# Search over strain along [100] under uniaxial stress for a target volume per atom of Al5InAs3P3 (P1)

The question addressed is at which strain along [100] under uniaxial stress the volume per atom of Al5InAs3P3 (P1) reaches 22.36 Å³, within 0.02 Å³. This is answered by SevenNet-0+D3(BJ) calculations in SevenNet. Only the settings 0, +1.2, +2.4 and +3.6 % are available for the runs.

A first run was made at 0 %, giving 22.23 Å³. The result so far is too low. Given that stretching a crystal usually gives it more volume, the appropriate next setting is +1.2 %, and the value obtained with it is 22.33 Å³.

Since the last step moved in the right direction but fell short, a run further on, at +2.4 %, was made and gave 22.42 Å³. Neither +1.2 % nor +2.4 % gives a result within the tolerance, although the target of 22.36 Å³ lies between their results and no setting exists between them. The setting +1.2 % comes closest, with 22.33 Å³. A linear estimate puts the target at about +1.6 %.